Which of 16 crystals with the half-Heusler structure has a bulk modulus of 174.31 GPa, within 5.00 GPa? The bulk modulus was calculated for one candidate at a time with LDA in GPAW. The table below gives, for each candidate, the formation energy obtained in earlier calculations.

| candidate | formation energy (eV/atom) |
|---|---|
| HfNiSi | −0.8812 |
| MgNiP | −0.5215 |
| TiAlAu | −0.5112 |
| LiAlSi | −0.2392 |
| TaFeSb | −0.4446 |
| HfRhAs | −0.9852 |
| YCdPb | −0.2408 |
| LuZnSn | −0.3689 |
| LuHgSn | −0.3313 |
| LiAlSn | −0.2337 |
| ZrAlAu | −0.6549 |
| LiAlGe | −0.3281 |
| CaLiBi | −0.7698 |
| ScRhS | −1.1713 |
| AlGaAu | −0.4027 |
| MgNiAs | −0.4649 |

Within crystals with the half-Heusler structure, the formation energy and the bulk modulus have mostly moved in opposite directions in earlier results, those with a higher formation energy having a lower bulk modulus. The next candidate is chosen accordingly.

1. Starting with LuZnSn, the result is 77.17 GPa.
2. As the result falls short of the target, the search moves to a lower formation energy. The next candidate, HfNiSi (−0.8812 eV/atom), yields 178.15 GPa.

Since the value is within the tolerance, this crystal is identified as the one sought, and no further candidates need to be examined.